On the share of Br replaced by I required for a prescribed band gap of NaBrO3 (P2_13)

This study seeks the share of Br replaced by I that brings the band gap of NaBrO3 (P2_13) to 4.22 eV, within 0.03 eV, by means of PBE calculations with Quantum ESPRESSO 7.5. All calculations were performed on structures previously relaxed at the PBEsol level. In the present work, only the settings 0, 25, 50, 75 and 100 % were accessible to calculation.

The first run, at 0 %, gives 4.51 eV. A result that is too high at the outermost setting leaves only one direction open. The subsequent run therefore used 50 %, for which the value was 3.94 eV.

A linear estimate from the last two runs gives about 25 %. The nearest setting that can be used is 25 %, yielding 4.20 eV. This value lies within the tolerance, and the search therefore ends after three runs.